The question is which share of N replaced by P brings the mean nearest-neighbour distance of KNaPbN2 (P-4m2) to 2.508 Å, within 0.010 Å. Each run uses PBE in Quantum ESPRESSO. Runs can be made at 0, 25, 50, 75 and 100 % and at no other settings.

The first run, at 50 %, gives 2.602 Å. Too high so far. With a single run the direction is unknown, so 0 % is tried next: 2.466 Å. A linear estimate from the last two runs puts the target near 15 %. The closest setting, 25 %, yields 2.503 Å. That meets the target of 2.508 Å within tolerance. The search stops here, after three runs.